Which strain along [001] under uniaxial stress yields the wanted volume per atom for OsTcO6 (P4/mmm)

Task: find the strain along [001] under uniaxial stress at which the volume per atom of OsTcO6 (P4/mmm) reaches 13.015 Å³, within 0.008 Å³. Calculations with PET-OMAD-S in UPET answer this. The available settings are 0, +0.5, +1 and +1.5 %, and nothing in between can be run.

Run one: 0 %, giving 12.961 Å³.

The value so far is too low. Since stretching a crystal usually gives it more volume, the next setting is +0.5 %. It gives 13.014 Å³.

Close enough to 13.015 Å³. The search stops after two runs.